Problem: which of 11 crystals of space group P3m1 has a volume per atom of 24.3 Å³, within 0.6 Å³? I calculate the volume per atom with PBEsol in VASP, one candidate at a time.

The mean atomic mass of each candidate is already known and listed below.

| candidate | mean atomic mass (u) |
|---|---|
| LaAlInN3 | 54 |
| GaBN2 | 27 |
| In3TlP4 | 84 |
| Zn7CdTe2S6 | 64 |
| V4MoAs4C | 61 |
| Be3Cd3Se5S | 66 |
| Al2CuRh2 | 65 |
| ScAl3Ga2N6 | 29 |
| Ga2AsN | 57 |
| AlGa7P8 | 48 |
| AlSiCN | 20 |

Among crystals of space group P3m1, a higher mean atomic mass has mostly gone with a larger volume per atom in earlier results, and this guides my choice.

1. For LaAlInN3, my first candidate, I obtain 12.8 Å³.
2. Too low. I move to a higher mean atomic mass and choose In3TlP4 (84 u), which gives 25.8 Å³.
3. Too high. I move to a lower mean atomic mass and choose Be3Cd3Se5S (66 u), which gives 21.7 Å³.

Result of the search: none. With the rule I applied and the values obtained in three runs, the wanted mean atomic mass should be between 66 u and 84 u. I checked the untried candidates, and none of them has a mean atomic mass in that range. The nearest of the computed results belongs to In3TlP4, at 25.8 Å³.